Target ionisation energy search in films with (100) faces

This search goes through 10 films with (100) faces, calculating the ionisation energy of each in turn with RPBE in VASP, until one reaches 5.3 eV within 0.1 eV. Before the calculations, each structure was relaxed with PBEsol.

From earlier calculations, each candidate has a known band gap:

| candidate | crystal structure | film | band gap (eV) |
|---|---|---|---|
| GaInO3(100) | C2/m | 12.7 Å | 2.0 |
| Ga3Sb2As(100) | Imm2 | 8.4 Å | 0.8 |
| Nb2O5(100) | Pmmn | 9.5 Å | 2.1 |
| Al5As2P3(100) | Imm2 | 7.9 Å | 1.3 |
| CdHgS2(100) | Pmn2_1 | 4.2 Å | 2.0 |
| GeO2(100) | P4_2/mnm | 11.1 Å | 2.1 |
| Al3Ga2Sb5(100) | C2 | 19.4 Å | 0.6 |
| ZrSiO4(100) | I-4m2 | 9.3 Å | 2.7 |
| In2TeS(100) | Pmn2_1 | 8.4 Å | 0.9 |
| SiGeSn(100) | Ima2 | 4.1 Å, H-capped | 1.9 |

Guiding the choice is a trend from earlier results for films with (100) faces: those with a larger band gap mostly have a higher ionisation energy.

A first calculation, for Al3Ga2Sb5(100), returns 4.5 eV. Too low. Turning to a larger band gap, the next candidate is In2TeS(100) (0.9 eV), which gives 5.3 eV. This crystal is the one sought, matching 5.3 eV. The search ends after two runs.